The aim is to find the thickness of a film with (11-20) faces at which TiW2CN2 (P-6m2) has a work function of 4.391 eV, to within 0.010 eV. Calculations were carried out with r2SCAN in the unnamed plane-wave code. Only the following settings can be computed: 4.3, 5.7, 7.2 and 8.6 Å.

Starting at 8.6 Å, the calculation returns 4.490 eV.

With the first run at the outermost setting and its value too high, only settings on the opposite side are left to consider. The next run, at 5.7 Å, gives 4.395 eV. This value meets the target within the tolerance, and the search is therefore complete.